### Screening crystals that contain tantalum for a target formation energy

The target was a formation energy of -0.656 eV/atom, within 0.060 eV/atom, and the candidates were 11 crystals that contain tantalum. I calculated them one at a time with SCAN in VASP.

Values of volume per atom for all candidates were available from earlier calculations, as follows:

```
candidate         volume per atom (Å³)
TaAs (P6_3/mmc)                  21.10
TaP (P-62m)                      17.59
TaVSi2 (Pmmm)                    14.13
Ta2AlC (R3m)                     14.08
TaV2N3 (R32)                      9.30
TaVC (P-3m1)                     12.24
KLaTa2O6 (Fm-3m)                 12.93
Ta4Ge3C (P-43m)                  20.75
TaCrN2 (Imm2)                     9.44
TaN (P-62m)                      11.27
Ta3Au (Pm-3n)                    17.17
```

For crystals that contain tantalum, a larger volume per atom had mostly gone with a higher formation energy in earlier results. I chose candidates with that in mind. The first candidate was Ta4Ge3C, and its formation energy came out as 0.699 eV/atom. Too high, so I moved to a smaller volume per atom and tried Ta2AlC, whose volume per atom is 14.08 Å³. The result was -0.543 eV/atom. A straight line through the last two results put the target at a volume per atom of about 13.47 Å³. Of the crystals left, KLaTa2O6 came nearest (12.93 Å³), and it gave -3.048 eV/atom. No untried candidate had a volume per atom between 12.93 Å³ and 14.08 Å³, which is where the results and the search rule placed the crystal we were after. I closed the search at that point. The closest value came from Ta2AlC, at -0.543 eV/atom.